## A search among crystals of space group R-3 that contain oxygen for a given lattice parameter a

We search 13 crystals of space group R-3 that contain oxygen for a lattice parameter a of 6.106 Å. The tolerance is 0.040 Å. Candidates are calculated one after the other with optB88-vdW in SIESTA.

The table lists the mean atomic mass of each candidate, which is already known.

```
candidate  mean atomic mass (u)
ZnSiO3                    28.29
CdTiO3                    41.65
CaTiO3                    27.19
Ba2TaBiO6                 76.06
NaNbO3                    32.78
NaBiO3                    55.99
LiBiO3                    52.78
SiSn3O8                   42.68
Li2MoGeO6                 27.85
Sr2LaRuO6                 51.12
Ba2LaRuO6                 61.06
TiZnO3                    32.25
MgGeO3                    28.99
```

This trend holds for crystals of space group R-3 that contain oxygen in earlier results: a higher mean atomic mass mostly means a larger lattice parameter a. It guides the next choice.

The first candidate is MgGeO3. Its lattice parameter a comes out at 5.049 Å.

Since this is too low, a crystal with a higher mean atomic mass is taken next: NaBiO3, with a mean atomic mass of 55.99 u, which gives 5.744 Å.

Since the value is too low, we try Ba2LaRuO6. Its mean atomic mass of 61.06 u is higher. The result is 6.130 Å.

This crystal is the one sought, and the search stops.